A screen of crystals of space group P-3m1 by band gap

We looked among 13 crystals of space group P-3m1 for one whose band gap came to 5.94 eV, within 0.30 eV, calculating one candidate after another with RPBE in Elk. All crystal structures had been relaxed beforehand using PBEsol. The mean atomic mass was already known for every candidate, as the table below lists.

```
candidate  mean atomic mass (u)
In2CuAu                   122.5
ZrTa2N3                    82.5
ZrW2N3                     83.5
AlGaIn2O4                  48.8
SiGe                       50.4
AlGaCu2O4                  36.0
AlGaAg2O4                  47.1
CuAuSn2                   124.5
YF3                        36.5
ScF3                       25.5
InF3                       43.0
ZrTi2N3                    38.2
LuF3                       58.0
```

Previous calculations on crystals of space group P-3m1 had shown a tendency for the band gap to be smaller when the mean atomic mass was higher. That tendency guided which candidate came next. The search began with ZrTa2N3, which gave 0.00 eV. That was too low, so the next candidate had a lower mean atomic mass: ScF3, with 25.5 u. It gave 5.75 eV. That was close enough to 5.94 eV, so this crystal was the one the search had been looking for. It took two runs.